### Screening of crystals with the zinc-blende structure that contain carbon for a given bulk modulus

Which of 8 crystals with the zinc-blende structure that contain carbon has a bulk modulus of 158.59 GPa, within 3.00 GPa? Candidates are run in turn with PBE in CP2K 2026.2. The mean nearest-neighbour distance of each candidate is known from earlier calculations and is listed below.

\begin{tabular}{lr}
\hline
candidate & mean nearest-neighbour distance (Å) \\
\hline
SiC & 1.894 \\
ZrC & 2.209 \\
WC & 2.031 \\
HfC & 2.177 \\
TiC & 2.049 \\
GeC & 1.999 \\
NbC & 2.094 \\
TaC & 2.085 \\
\hline
\end{tabular}

Earlier results for crystals with the zinc-blende structure that contain carbon show that those with a larger mean nearest-neighbour distance mostly have a lower bulk modulus. This guides the choice of candidates.

The search begins with WC, for which the result is 265.77 GPa. Since the result is above target, ZrC is chosen for its larger mean nearest-neighbour distance of 2.209 Å. It gives 146.84 GPa. A straight line through the two latest points meets the target near a mean nearest-neighbour distance of 2.191 Å, so HfC (2.177 Å) is chosen. Result: 158.56 GPa. HfC gives 158.56 GPa, which is within tolerance. The search is complete after three runs.